To find the biaxial strain in the (001) plane at which the density of CrCS (Pmn2_1) is 5.01 g/cm³, within 0.01 g/cm³, I ran a series of calculations with PBEsol in VASP. I should add that I can only run the calculations at -0.8, 0, +0.8 and +1.6 % and at nothing in between.

The first run, at 0 %, gave 4.95 g/cm³. The value so far was too low, and since stretching a crystal usually lowers its density, the next setting had to lie on the side that corrects this. I chose -0.8 %, which gave 5.01 g/cm³. Since this lies within the tolerance, the search was complete after two runs.